## Searching films that contain niobium for a set surface energy

Of 13 films that contain niobium, we looked for one with a surface energy of 3.192 J/m² to within 0.100 J/m², calculating the surface energy with r2SCAN+D3(BJ)-ATM in the unnamed plane-wave code for one candidate at a time.

Each candidate's mean nearest-neighbour distance, taken from earlier calculations, is given in the table.

| candidate | crystal structure | film | mean nearest-neighbour distance (Å) |
|---|---|---|---|
| TaNbO5(010) | P2_1/m | 9.6 Å | 1.87 |
| NbGaO4(001) | P2/c | 4.9 Å | 1.85 |
| NbN(110) | I4_1md | 17.5 Å | 2.18 |
| Sc2TaNbO8(010) | Cmmm | 6.9 Å | 1.96 |
| Ta5Nb(100) | P2/m | 5.7 Å | 2.68 |
| Li2TaNbO6(11-20) | R-3 | 5.2 Å | 1.86 |
| YNbO4(010) | C2/c | 10.9 Å | 1.93 |
| HfTaNbC3(110) | I4mm | 9.0 Å | 2.16 |
| Nb2Se3(010) | P2_1/m | 6.9 Å | 2.48 |
| NbSiAs(100) | P4/nmm | 5.2 Å | 2.57 |
| Nb2AsP(010) | Pc | 19.1 Å | 2.53 |
| NbVO5(010) | Cm | 3.7 Å | 1.74 |
| NbS(10-10) | NiAs type | 16.9 Å | 2.46 |

Among films that contain niobium, earlier results had shown that the surface energy was mostly higher where the mean nearest-neighbour distance was larger. We used this to pick candidates.

The search began with Nb2AsP(010), at 2.234 J/m². Since the result was too low, we chose Ta5Nb(100), with a larger mean nearest-neighbour distance of 2.68 Å. It gave 3.157 J/m². This crystal was the one sought, which ended the search.